## Tuning the mean nearest-neighbour distance of AlN (rock salt) by strain along [111] under uniaxial stress

Using PBEsol in VASP, we search for the strain along [111] under uniaxial stress that gives AlN (rock salt) a mean nearest-neighbour distance of 2.0229 Å, within 0.0009 Å. Only the settings -1, 0, +1 and +2 % were available for the calculations.

The search begins at -1 %, with a result of 2.0168 Å. The value so far is too low. Since stretching a crystal usually moves its atoms apart, the next setting should lie on the side that corrects this, so we try +1 %, which gives 2.0283 Å. A linear estimate from the last two runs puts the target near +0.1 %, so we run at 0 %, the closest setting available, and get 2.0224 Å. That is close enough to the target of 2.0229 Å, and the search stops after three runs.